### Finding the biaxial strain in the (001) plane at which SrScSi2Sn2 (Amm2) reaches a target density

This section seeks the biaxial strain in the (001) plane that brings the density of SrScSi2Sn2 (Amm2) to 5.30 g/cm³, within 0.01 g/cm³. The calculations are done with LDA in SIESTA 5.4.2. Within this work, runs are possible at -1.5, -1, -0.5 and 0 % and at no other settings.

Starting at -0.5 %, the calculation gives 5.32 g/cm³.

It is known that stretching a crystal usually lowers its density. With the present value too high, the next run therefore uses 0 %, which yields 5.29 g/cm³.

This is within the tolerance, so the search ends here.

By interpolation between the runs, the exact value of 5.30 g/cm³ corresponds to about -0.167 %.